The aim was a density of 5.68 g/cm³ for HgPI2N (Amm2), with a tolerance of 0.06 g/cm³, reached by varying the pressure. All runs were done in VASP 6.6.1 at the rev-vdW-DF2 level. Runs were available for 0, 1, 2, 3 and 4 GPa, and only for these.

A first run was made at 3 GPa. It gave 6.25 g/cm³. The result up to this point was too high, and pressure raises the density. The search accordingly moved to 2 GPa, where the value was 6.01 g/cm³. From the last two runs, a linear estimate placed the target near 0.6 GPa. Since 1 GPa was the closest available setting, it was used, giving 5.70 g/cm³. The result lay within the tolerance of the target, so no further runs were made.